Using PBE in CP2K, we calculate the ionisation energy of 9 films with (001) faces one by one until a value of 5.460 eV, within 0.100 eV, is found. For each candidate, the mean nearest-neighbour distance is already known from earlier calculations, and we list it below.

\begin{tabular}{lrrr}
\hline
candidate & crystal structure & film & mean nearest-neighbour distance (Å) \\
\hline
ZrTiO4(001) & P2/c & 10.2 Å & 1.933 \\
Cs2CdF4(001) & I4/mmm & 14.9 Å & 2.512 \\
AlN(001) & rock salt & 8.1 Å & 2.021 \\
GeSnO4(001) & P2/c & 7.6 Å & 1.898 \\
ZrSiO4(001) & I4\_1/a & 13.3 Å & 1.746 \\
GeO2(001) & P4\_2/mnm & 4.4 Å & 1.807 \\
Hg(001) & bcc & 9.4 Å & 3.504 \\
PbSe(001) & rock salt & 18.6 Å & 2.931 \\
HfSnO4(001) & P2/c & 5.3 Å & 2.053 \\
\hline
\end{tabular}

For films with (001) faces, earlier results indicate that the ionisation energy is mostly lower where the mean nearest-neighbour distance is larger. The choice of candidates follows this trend.

The first candidate is ZrTiO4(001). Its ionisation energy is 6.182 eV. We are above the target, so a crystal with a larger mean nearest-neighbour distance comes next. For HfSnO4(001), with 2.053 Å, the value is 6.002 eV. A linear estimate based on the last two points places the target at a mean nearest-neighbour distance of roughly 2.414 Å. We therefore calculate Cs2CdF4(001), whose mean nearest-neighbour distance of 2.512 Å is closest, and obtain 5.502 eV. This crystal therefore meets the target of 5.460 eV within the tolerance, and the search ends after three runs.